Which of 9 films that contain nitrogen has an ionisation energy of 5.36 eV, within 0.10 eV? Candidates were calculated one after another with PBE in SIESTA 5.4.2. Structural relaxation had been carried out beforehand with r2SCAN. Values of the band gap from earlier calculations are available for all candidates and are collected in the table below.

| candidate | crystal structure | film | band gap (eV) |
|---|---|---|---|
| YSc2In2N5(010) | Imm2 | 6.9 Å | 0.9 |
| Sr4CoCuN4(100) | C2/m | 6.2 Å | 0.2 |
| KNO3(11-20) | R3m | 11.0 Å | 2.9 |
| Sc4InN5(110) | I4/mmm | 9.1 Å | 0.9 |
| YSc4N5(100) | C2/m | 18.8 Å | 0.3 |
| ScIn2N3(100) | Cmc2_1 | 10.7 Å | 1.3 |
| AlBN2(010) | Cm | 4.0 Å | 1.0 |
| Sc2InN3(010) | Immm | 6.9 Å | 1.2 |
| YN(110) | rock salt | 6.9 Å | 1.0 |

Earlier results for films that contain nitrogen show that those with a larger band gap mostly have a higher ionisation energy, and this trend guided the choice of candidates.

With YSc2In2N5(010) as the first candidate, the ionisation energy is 3.70 eV. With the value below the target, we turned to ScIn2N3(100), whose band gap is larger at 1.3 eV, giving 5.30 eV. No other candidates were needed, because this crystal meets the target of 5.36 eV within the tolerance.